## Exercise: tuning the transverse strain of CoCu2SnSe4 (Fmm2) through the strain along [001] under uniaxial stress

The task is to find the strain along [001] under uniaxial stress that brings the transverse strain of CoCu2SnSe4 (Fmm2) to −1.16 %, within 0.10 %. Each run is a calculation with MACE-MPA-0 in MACE 0.3.16. The calculations are limited to the settings -3, -1.5, +1.5 and +3 %.

At +1.5 %, the calculation gives −0.61 %. The value so far is too high. We know that a crystal that is stretched in one direction usually shrinks across it. This tells us which side to search. The next setting is +3 %, and it gives −1.22 %.

This lies within the tolerance, so we are done. A finer estimate by interpolation puts exactly −1.16 % at about +2.85 %.